At what thickness of a hydrogen-capped film with (111) faces does the minimum direct gap of C (diamond) reach 2.92 eV, within 0.01 eV? Calculations with PW91 in Quantum ESPRESSO answer this. The choice of settings is fixed. Calculations can be done at 6.2, 8.2, 10.3 and 12.3 Å, and at no other values.

We start at 8.2 Å. The result is 2.85 eV. That is too low. One run does not show which way to go. So a second run follows at 6.2 Å. It gives 2.92 eV. Close enough. The target of 2.92 eV is reached, and the search ends after two runs.